Search for the strain along [0001] under uniaxial stress that brings the density of AlFeBi2O6 (R3) to 8.534 g/cm³, within 0.020 g/cm³. The values are calculated with PBEsol in GPAW 26.7.0. Only the following settings are available: -3, -1.5, 0, +1.5 and +3 %.

At 0 %, the first run gives 8.393 g/cm³. Because stretching a crystal usually lowers its density and the current value is too low, the next setting to try is -3 %. This yields 8.566 g/cm³. The target falls between the runs at -3 % and 0 %. Next: -1.5 %, with 8.479 g/cm³. The search ends without a match. The target 8.534 g/cm³ falls between the results for -3 % and -1.5 %, two neighbouring settings. Neither lies within the tolerance. -3 % comes closest, at 8.566 g/cm³. Linear interpolation puts the target near -2.4 %.